For GaInBi2 (P4/mmm), we want to find the biaxial strain in the (001) plane at which the density comes to 8.67 g/cm³, within 0.02 g/cm³. We answer this with calculations using PBE in GPAW 26.7.0. Before we look for an answer, keep in mind that calculations can only be run at a fixed set of settings, namely 0, +1.5, +3 and +4.5 %.

As a starting point we choose 0 %, and the calculation gives 8.93 g/cm³.

At this point the result is too high. Here a basic fact helps us: stretching a crystal usually lowers its density. Following it, we choose +3 % for the next run and obtain 8.67 g/cm³.

This is close enough to the target of 8.67 g/cm³, so the search ends after two runs.